The task is to find the biaxial strain in the (0001) plane at which Li2TaNbO6 (R3) has an in-plane stress of -1.784 GPa, within 0.400 GPa. The runs use LDA in SIESTA 5.4.2. The setting must be one of -1.6, -0.8, +0.8 and +1.6 %, as no other runs are possible.

To begin, +0.8 % is tried, giving 1.828 GPa. Known from physics: more stretching needs more tensile stress. With the current value too high, the search moves to -0.8 % and obtains -1.902 GPa. This is within the tolerance, so the search ends here.